Using UPET 0.3.1 with PET-OMat-S, the Debye temperature is calculated for one of 12 crystals of space group C2/m after another, until one comes within 20.0 K of 160.7 K. Here are the candidates together with their mean nearest-neighbour distance, as found in earlier calculations.

```
candidate   mean nearest-neighbour distance (Å)
Li3TiAl2O6                                1.984
Na2BiSbTe4                                3.160
Ta5MoC6                                   2.208
Ni2Pt2W                                   2.608
ZrHfTiN3                                  2.201
Fe4Co2NiPt                                2.532
HfTa4NbC4                                 2.198
Li2CrCoO4                                 1.982
Ti5C2N3                                   2.125
CoNi4                                     2.469
ScAlSb2O6                                 1.970
SiC                                       1.778
```

Among crystals of space group C2/m, a larger mean nearest-neighbour distance has mostly gone with a lower Debye temperature in earlier results. That is a useful guide for picking the next candidate.

A first calculation for Ni2Pt2W yields a Debye temperature of 329.9 K. That is above the target. Next comes Na2BiSbTe4, with a larger mean nearest-neighbour distance of 3.160 Å, and it gives 168.6 K. This crystal is within the tolerance, and the search is complete.